For Ba2CoCu2S2O2 (I4/mmm) we ask which share of S replaced by Se gives a lattice parameter a of 3.8869 Å within 0.0060 Å. The answer comes from a series of PBEsol calculations carried out in the unnamed plane-wave code. The available settings are 0, 25, 50, 75 and 100 %, and no others can be used for a run.

The first run, at 25 %, gives 3.8712 Å. We are below the target and need a second point to find the direction. At 0 % the result is 3.8508 Å.

The linear estimate from the two latest results is about 44 %. The closest setting to that is 50 %, which gives 3.8991 Å. The settings 25 % and 50 % are neighbours, and 3.8869 Å lies between their results. Since neither is close enough, we report 50 % as the nearest, with 3.8991 Å. A straight line between the two results would give 3.8869 Å at about 39 %.

The table below lists every run described above, in the order in which it was made.

```
share replaced (%)   a (Å)
25                  3.8712
0                   3.8508
50                  3.8991
```